Out of 9 single layers that contain selenium, we wanted the one whose electron affinity is 3.931 eV, give or take 0.030 eV. Each candidate was calculated in turn with PBE+D4, using CP2K. Previous calculations provide the mean nearest-neighbour distance of all candidates, as follows:

```
candidate,mean nearest-neighbour distance (Å)
Bi2As2Te2SeS3,2.695
GaInSeS,2.516
Bi4Te2Se3S,2.936
BiSbTe2Se,2.989
Al2SeS,2.384
GaSe,2.462
As2Te2Se,2.652
Bi2TeSe2,2.941
Bi2Se3,2.910
```

A helpful pattern from earlier work on single layers that contain selenium is that those with a larger mean nearest-neighbour distance mostly have a larger electron affinity. We can use that to decide which candidate to try. I started with BiSbTe2Se, which gives 4.372 eV. Too high, so the next choice is a crystal whose mean nearest-neighbour distance is smaller. That is Bi2As2Te2SeS3, at 2.695 Å, and it comes out at 4.531 eV. This time the rule of thumb failed: Bi2As2Te2SeS3 ended up further from the target. Clearly there is more to it than the mean nearest-neighbour distance, but the search continues. Since that is too high, Al2SeS, with a smaller mean nearest-neighbour distance of 2.384 Å, is next. Result: 3.942 eV. This is close enough to the target of 3.931 eV, so the search ends here, after three runs.